Calculations with WC, run in SIESTA, are used to find the pressure at which GaAs (zinc blende) has a mean nearest-neighbour distance of 2.4386 Å to within 0.0020 Å. No settings other than 0, 1, 2 and 3 GPa are available for calculation.

A first run at 2 GPa yields 2.4476 Å. Because pressure usually brings the atoms closer together, a value that is too high points towards 3 GPa. That setting yields 2.4372 Å. This is within the tolerance, so the search ends. Interpolation between the runs puts exactly 2.4386 Å at about 2.87 GPa.